At which pressure does the volume per atom of TiAl3 (I4/mmm) reach 15.543 Å³, within 0.040 Å³? This is determined by calculations with PBE in GPAW 26.7.0. No settings other than 0, 1.5, 3 and 6 GPa can be run.

A first run at 0 GPa gives 15.940 Å³. Because pressure lowers the volume per atom, and the value obtained so far is too high, the search was moved to 3 GPa. This run gave 15.521 Å³.

This is within the tolerance, and the search ends. For exactly 15.543 Å³, interpolation between runs gives about 2.84 GPa.